# Adjusting pressure to reach a target lattice parameter a for AgW (CsCl type)

Using Quantum ESPRESSO 7.5 with LDA, we determined which pressure brings the lattice parameter a of AgW (CsCl type) to 3.1449 Å, allowing a deviation of 0.0020 Å. Runs are available at 0, 2, 4 and 8 GPa and at no other settings.

The initial setting of 0 GPa results in 3.1534 Å. The current value is too high. As pressure usually shortens the lattice parameters, the appropriate next setting is 2 GPa, and this yields 3.1449 Å. This lies within the tolerance, and the search ends here.